Search among crystals with the Heusler structure for a crystal with a prescribed maximum zone-centre phonon frequency without LO shift

We sought which of 8 crystals with the Heusler structure has a maximum zone-centre phonon frequency without LO shift of 107 cm⁻¹, within 5 cm⁻¹, calculating the maximum zone-centre phonon frequency without LO shift one candidate at a time with PBE in VASP.

For each candidate, the table below gives the mean nearest-neighbour distance obtained in earlier calculations.

```
candidate  mean nearest-neighbour distance (Å)
NiAg2Sn                                 2.8244
RbNaAu2                                 3.3996
LuInCu2                                 2.8465
LiGa2Au                                 2.7803
VCo2Si                                  2.4554
TaCo2Ag                                 2.6122
CoRu2Sn                                 2.6823
LaTiPt2                                 2.9910
```

The choice among the candidates is guided by earlier results for crystals with the Heusler structure, in which a larger mean nearest-neighbour distance mostly came with a lower maximum zone-centre phonon frequency without LO shift. For the first candidate, LaTiPt2, the calculation gives 151 cm⁻¹. As the result is too high, RbNaAu2 was taken next because of its larger mean nearest-neighbour distance, 3.3996 Å, and it gives 105 cm⁻¹. Since this lies within the tolerance, this crystal is the one that was looked for, and two runs were needed in all.